### Adjusting the biaxial strain in the (010) plane to reach a target volume per atom in GaInS3 (Cmc2_1)

At which biaxial strain in the (010) plane does the volume per atom of GaInS3 (Cmc2_1) come to 22.180 Å³, within 0.040 Å³? This is found out here by a series of calculations with PET-OMat-S+D3(BJ), carried out in UPET. It should be kept in mind that runs are possible at -1.5, -0.75, 0, +0.75 and +1.5 % and at no other settings.

First, the calculation is run at -1.5 %, giving 21.791 Å³. So far the result is too low. It is known that stretching a crystal usually gives it more volume. Accordingly, -0.75 % is tried next, and 21.988 Å³ is obtained.

By a linear estimate through the last two points, about -0.02 % would be needed. The run is therefore made at 0 %, the nearest available setting, and gives 22.184 Å³. The difference from the target, 22.180 Å³, is now within the tolerance, so the search can be ended.